Crystals of space group P321 that contain oxygen with a given band gap

The search seeks, among 10 crystals of space group P321 that contain oxygen, one with a band gap of 3.57 eV to within 0.20 eV, calculating each candidate in turn with PBE in CP2K. Before these calculations, the structures were relaxed with PBEsol.

Known values of mean atomic mass for the candidates are as follows.

| candidate | mean atomic mass (u) |
|---|---|
| Ba3NbGa3Si2O14 | 43.23 |
| Zr3Hf3O2 | 105.14 |
| ZrSiO4 | 30.55 |
| SnSiO4 | 35.13 |
| HfTiO2 | 64.59 |
| HfSnO2 | 82.30 |
| Ba3TaGa3Si2O14 | 47.06 |
| SiGeO4 | 27.45 |
| ZrHfO2 | 75.43 |
| Ba3VGa3Si2O14 | 41.40 |

Candidates are selected according to a trend among crystals of space group P321 that contain oxygen: earlier results show that a higher mean atomic mass mostly goes with a smaller band gap. Calculation begins with ZrHfO2, whose band gap is 0.00 eV. Since the value is too low, SiGeO4 follows, with its lower mean atomic mass of 27.45 u. The result is 3.79 eV. From the last two results, a linear estimate gives a mean atomic mass of about 30.24 u. The closest candidate left is ZrSiO4 (30.55 u), which gives 4.64 eV. ZrSiO4 moves the result away from the target, so more than mean atomic mass matters. To lower the result, Ba3NbGa3Si2O14, with a higher mean atomic mass of 43.23 u, is calculated next: 3.62 eV. The search ends here, as this crystal fulfils the requirement.